**Dependence of the linear thermal expansion coefficient at 300 K of AlAs (zinc blende) on share of As replaced by P**

For AlAs (zinc blende), the share of As replaced by P is sought that gives a linear thermal expansion coefficient at 300 K of 3.1 ×10⁻⁶/K to within 0.1 ×10⁻⁶/K. Each setting is evaluated with PBEsol in VASP. Calculations are available only at 0, 25, 50, 75 and 100 %, so the question can be answered only for these settings.

Starting at 25 %, the calculation returns 3.7 ×10⁻⁶/K.
A second run at 0 % serves to find the direction, as the first value is too high. This run yields 3.9 ×10⁻⁶/K.
Reversing direction after the wrong step, the next run is made at 50 % and yields 3.4 ×10⁻⁶/K.
The last two runs, joined by a straight line, point to roughly 80 %. Since 75 % is the nearest setting available, it is calculated next and gives 3.1 ×10⁻⁶/K.
Since the target of 3.1 ×10⁻⁶/K is met within the tolerance, the search stops here.